For MnSO4 (Cmcm), the question is what biaxial strain in the (100) plane gives a band gap of 1.449 eV, within 0.006 eV. Runs at different settings were calculated in GPAW with PBE. It should be kept in mind that runs are possible only at -0.75, 0, +0.75 and +1.5 %.

A first run is made at 0 %, and it gives 1.490 eV. Because the result is too high and the direction is not yet known, a second run is made at +1.5 %. This gives 1.571 eV. The last two results suggest, using a straight line, that the target lies at about −0.76 %. The run at −0.75 %, the nearest available setting, gives 1.445 eV. The result is within the tolerance, so the search is complete after three runs.